A target band gap among crystals that contain germanium

I wanted to find which of 11 crystals that contain germanium has a band gap of 3.887 eV, within 0.100 eV, calculating the band gap for one candidate at a time with BLYP in SIESTA. All structures used here had first been relaxed with r2SCAN. Known mean atomic mass of the candidates:

| candidate | structure | mean atomic mass (u) |
|---|---|---|
| Mg2Ge2SeC2S | Fmm2 | 41.1 |
| SiGeO4 | P-3m1 | 27.5 |
| CdSiGeSnO7 | P1 | 40.3 |
| Zr2SiGeO8 | Cm | 34.3 |
| MoGeO2 | R-3m | 50.1 |
| MgGeCS | Pmm2 | 35.3 |
| Ni8Si7Ge | Cm | 46.2 |
| Ni2PtSi3Ge3 | Amm2 | 68.3 |
| Hf3TaSiGe | Aem2 | 136.2 |
| Si3GeO8 | Cmmm | 23.7 |
| SiGeP2O | P2_1 | 35.7 |

To choose among the candidates, I rely on earlier results for crystals that contain germanium, which show that those with a higher mean atomic mass mostly have a smaller band gap.

Starting candidate: MgGeCS, result 0.702 eV.

To bring the value up, I picked Si3GeO8, with a lower mean atomic mass (23.7 u), and got 3.927 eV.

That matches the target of 3.887 eV within the tolerance, so this is the crystal I was after.